# Selecting one of the crystals that contain zinc by its longitudinal speed of sound

A longitudinal speed of sound of 3.532 km/s, within 0.100 km/s, is sought among 14 crystals that contain zinc. Candidates are calculated one after another with PET-OMat-S+D3(BJ) in UPET 0.3.1. For all candidates, the mean atomic mass is known in advance. The values are as follows.

| candidate | mean atomic mass (u) |
|---|---|
| Zn4Te3Se (P-43m) | 90 |
| ZnCd3Se3S (Amm2) | 84 |
| Zn3Cd3Te5S (P3m1) | 100 |
| Zn4Te2SeS (Pm) | 78 |
| ZnInCuSe3 (Cm) | 80 |
| MnZnTe2 (Cm) | 94 |
| ZnHg2S3 (I-4m2) | 94 |
| MgZnO2 (P3m1) | 30 |
| ZnCdHgSe3 (P3m1) | 103 |
| Zn3HgSe4 (Cm) | 89 |
| CsZnSb (P-6m2) | 107 |
| Zn2HgTe2Se (I-4m2) | 111 |
| ZnCdTe2 (P3m1) | 108 |
| Mg3ZnO4 (P4/mmm) | 25 |

Among crystals that contain zinc, a higher mean atomic mass mostly goes with a lower longitudinal speed of sound, according to earlier results. The search made use of this.

ZnCdHgSe3 is calculated first. Its longitudinal speed of sound comes out as 3.408 km/s.

This lies below the target. A lower mean atomic mass is needed. Zn3Cd3Te5S has 100 u and gives 3.486 km/s.

This crystal is the one sought. The search needed two runs in total.